At which pressure does BaSnO3 (cubic perovskite) reach a Young's modulus of 222.3 GPa, within 4.0 GPa? This is determined by calculations with PBE in VASP. Runs exist for 0, 5, 10 and 20 GPa only. Other settings are not covered.

A first calculation at 5 GPa gives 246.2 GPa. The value is above the target, and the direction of change is not yet known. A second run at 10 GPa gives 268.0 GPa. The last two runs, joined by a straight line, give an estimate of −0.5 GPa. At 0 GPa, the nearest setting available, the result is 222.1 GPa. This value meets the target within the tolerance, and the search is finished after three runs.